Question: which of 10 crystals of three elements has a minimum direct gap of 0.85 eV, within 0.10 eV? The minimum direct gap is calculated with LDA in GPAW, one candidate at a time. The crystal structures were relaxed beforehand with r2SCAN+rVV10. The table lists the known mean atomic mass of each candidate.

<table>
<tr><th>candidate</th><th>structure</th><th>mean atomic mass (u)</th></tr>
<tr><td>Sn2SeS</td><td>Pmn2_1</td><td>87</td></tr>
<tr><td>AlBN2</td><td>Pmm2</td><td>16</td></tr>
<tr><td>GaB2N3</td><td>Cmcm</td><td>22</td></tr>
<tr><td>GaIn2N3</td><td>Cmcm</td><td>57</td></tr>
<tr><td>HfSnO3</td><td>R-3</td><td>69</td></tr>
<tr><td>MgSnS2</td><td>P4/nmm</td><td>52</td></tr>
<tr><td>ScInTe3</td><td>Cmc2_1</td><td>109</td></tr>
<tr><td>AlBN2</td><td>P-6m2</td><td>16</td></tr>
<tr><td>AlGeTe3</td><td>P-31m</td><td>96</td></tr>
<tr><td>Mo4Te7Se</td><td>Pm</td><td>113</td></tr>
</table>

Guide: among crystals of three elements, earlier results link a higher mean atomic mass with a smaller minimum direct gap in most cases. The search starts with AlBN2 (P-6m2), which gives 2.36 eV. The value exceeds the target, so the choice moves to a higher mean atomic mass. HfSnO3 (69 u) gives 3.11 eV. HfSnO3 does not follow the guide, as its result moved away from the target. So more than mean atomic mass matters, and the search continues. To lower the result, the next crystal has a higher mean atomic mass: Mo4Te7Se, 113 u, giving 0.84 eV. The search is over: this is the crystal sought. Total: three runs.